## Which of the crystals that contain gallium had the minimum direct gap we wanted

Here the task was to find, among 12 crystals that contain gallium, a crystal with a minimum direct gap of 0.82 eV (tolerance 0.10 eV). We worked through them one by one with r2SCAN calculations in VASP. Earlier calculations had already given us the mean nearest-neighbour distance of all the candidates. They are listed here.

| candidate | structure | mean nearest-neighbour distance (Å) |
|---|---|---|
| MgZn2GaInO6 | Pm | 1.966 |
| Ga4As2PN | I-4 | 2.160 |
| Ga2BAs3 | P3m1 | 2.263 |
| Zn2Ga3InO8 | R-3m | 2.004 |
| Ba2TaGaO6 | P4/mmm | 2.144 |
| GaBAs2 | R3m | 2.179 |
| AlGa3As3N | Pmm2 | 2.276 |
| AlGaIn2S6 | P1 | 2.276 |
| AlGaCu2Te2Se2 | C2 | 2.473 |
| Al2GaN3 | P3m1 | 1.897 |
| GaN | R-3m | 1.755 |
| YAlGa2N4 | I-4 | 1.970 |

We relied on a trend from earlier results for crystals that contain gallium: a larger mean nearest-neighbour distance mostly came with a smaller minimum direct gap.

Our first calculation was for YAlGa2N4 and gave a minimum direct gap of 2.95 eV. Since the result was above the target, we moved to a larger mean nearest-neighbour distance and took AlGa3As3N (2.276 Å), which gave 0.27 eV. The linear estimate from the last two results gave a mean nearest-neighbour distance of about 2.213 Å for the target. Nearest among the rest was GaBAs2, at 2.179 Å, with a result of 0.60 eV. From the last two results, a straight line gave about 2.114 Å as the mean nearest-neighbour distance to aim for. Among the remaining crystals Ba2TaGaO6 was closest, at 2.144 Å, and it gave 2.10 eV. That was too high, so the next crystal had a larger mean nearest-neighbour distance. It was Ga4As2PN, with 2.160 Å, and it gave 0.80 eV. That matched the target of 0.82 eV, and the search ended after five runs.